The aim was to find the biaxial strain in the (0001) plane at which the in-plane stress of WMoTe4 (P-6m2) reached 2.4 GPa, within 0.5 GPa. This was done with rev-vdW-DF2 calculations in VASP 6.6.1. The calculations were restricted to the settings -3, -1.5, +1.5 and +3 %, and no other values were accessible.

A first run was made at -1.5 % and gave -2.4 GPa. Because more stretching needs more tensile stress, and the value obtained so far was too low, the appropriate next setting was +3 %. It gave 4.1 GPa. A straight line through the last two runs reached the target at about +1.8 %. The nearest available setting was +1.5 %, which gave 2.2 GPa. The result lay within the tolerance of the target, so the search for 2.4 GPa was complete after three runs.